Tuning the mean nearest-neighbour distance of SnO2 (rutile) by biaxial strain in the (110) plane

We look for the biaxial strain in the (110) plane at which the mean nearest-neighbour distance of SnO2 (rutile) reaches 2.0675 Å, within 0.0020 Å, using PBEsol+D3 in GPAW 26.7.0. Runs can only be done at 0, +1.2, +2.4 and +3.6 %.

A first run at +3.6 % returns 2.0800 Å. It is known that stretching a crystal usually moves its atoms apart. As the current value is too high, the search moves to +1.2 % and obtains 2.0640 Å. The target lies between the results at +1.2 % and +3.6 %, so the next run is at +2.4 %. It gives 2.0727 Å. Among the available settings, none meets 2.0675 Å within the tolerance. The two neighbours +1.2 % and +2.4 % enclose it, with +1.2 % closest at 2.0640 Å. Linear interpolation between their results gives about +1.7 %.